Screening crystals that contain magnesium for a target volume per atom

The task is to find, among 10 crystals that contain magnesium, a crystal whose volume per atom is 14.3 Å³, with a tolerance of 0.8 Å³. Each candidate is calculated in turn using PBE in the unnamed code.

The mean atomic mass of each candidate is known already. The values are these:

| candidate | structure | mean atomic mass (u) |
|---|---|---|
| Rb2Mg | I4/mcm | 65 |
| Mg3Zn2O5 | Immm | 28 |
| MgSnO2 | P4/mmm | 44 |
| Mg2NCl | R-3m | 25 |
| Mg2ZnS3 | P31m | 35 |
| MgSe5 | P6/mmm | 70 |
| Mg2Ti2O3 | P6/mmm | 27 |
| Mg2Ge2N | P4/mmm | 42 |
| Mg2As | I4/mmm | 41 |
| MgGe2 | P4/mmm | 57 |

Earlier results for crystals that contain magnesium show that those with a higher mean atomic mass mostly have a larger volume per atom. This guides the choice of the next candidate.

Starting with MgGe2, we obtain a volume per atom of 21.3 Å³. As the result lies above the target, the next choice is MgSnO2, with a lower mean atomic mass of 44 u. It gives 13.8 Å³. The result fits the target, so this is the crystal in question. In all, two runs were made.